A target formation energy among crystals that contain nitrogen

Which of 15 crystals that contain nitrogen has a formation energy of −1.414 eV/atom, within 0.080 eV/atom, is determined by calculating the formation energy for one candidate at a time with PET-OMAD-S in UPET. Listed below is the mean nearest-neighbour distance of every candidate, as known from earlier calculations.

\begin{tabular}{lrr}
\hline
candidate & structure & mean nearest-neighbour distance (Å) \\
\hline
TaMo4CN4 & P-6m2 & 2.169 \\
BSbN2 & P3m1 & 1.742 \\
Ga7AsN6 & R3m & 1.975 \\
YSc2AlN4 & Cm & 2.147 \\
TiMoCN & P3m1 & 2.142 \\
YInN2 & P4/nmm & 2.274 \\
Y6GaInN8 & C2/m & 2.347 \\
Hf4Ti3N7 & C2/m & 2.155 \\
Ga2PN & C2/m & 1.895 \\
AlGa2N3 & I-4m2 & 1.921 \\
TiNb7N8 & Pmmm & 2.164 \\
YAl2InN4 & P2/m & 2.135 \\
MoN & rock salt & 2.147 \\
GeC2N4 & Pn-3m & 1.287 \\
In3B3AsN5 & P3m1 & 1.834 \\
\hline
\end{tabular}

The choice is guided by earlier results for crystals that contain nitrogen, in which a larger mean nearest-neighbour distance mostly came with a lower formation energy.

A value of −1.279 eV/atom is calculated for the first candidate, TiNb7N8. As the last value lies above the target, TaMo4CN4, with a larger mean nearest-neighbour distance of 2.169 Å, follows. It yields −0.655 eV/atom. Contrary to the rule of thumb, the value for TaMo4CN4 lies further from the target. The mean nearest-neighbour distance is therefore not the only factor, and the search goes on. A larger mean nearest-neighbour distance is sought because the last value is too high. The candidate Y6GaInN8 (2.347 Å) is taken and gives −1.383 eV/atom. This result is close enough to −1.414 eV/atom, and the crystal is taken as the one sought. In total, three runs were made.